This search asks which of 11 films with (010) faces reaches a band gap of 1.275 eV, within 0.090 eV. We use r2SCAN in GPAW and calculate one candidate at a time. We begin with what earlier calculations tell us: the mean nearest-neighbour distance of every candidate, shown in the table below.

```
candidate      crystal structure    film  mean nearest-neighbour distance (Å)
ZnSiAsP(010)                  Cc   3.9 Å                               2.2510
Mo2Si3Ge(010)               Amm2   6.8 Å                               2.5560
PdGe(010)                   Pnma   3.5 Å                               2.5160
AlGaS3(010)                   Cc   6.4 Å                               2.2432
AlGa2As3(010)               Imm2   6.0 Å                               2.4423
MoSiGe(010)                 Fdd2   8.8 Å                               2.4918
Ga3As2P(010)                Imm2  17.8 Å                               2.3974
TiMo(010)                   Cmmm   4.6 Å                               2.6375
TlBS3(010)                P2_1/c  11.8 Å                               2.1578
In2Pd(010)                I4/mmm   7.3 Å                               2.8254
ZnCdSeS(010)              Pmc2_1  14.1 Å                               2.4123
```

Earlier results for films with (010) faces show that those with a larger mean nearest-neighbour distance mostly have a smaller band gap. We used this to guide our choice of candidates.

The first candidate is AlGaS3(010), and its band gap comes out as 2.567 eV.

We need to bring the value down, so the next crystal should have a larger mean nearest-neighbour distance. We pick MoSiGe(010) (2.4918 Å) and get 0.000 eV.

From a linear estimate based on the last two results, a mean nearest-neighbour distance of about 2.3683 Å should reach the target. The best match left is Ga3As2P(010), at 2.3974 Å, which gives 1.247 eV.

So this is the crystal that was sought, and the search ends at this point.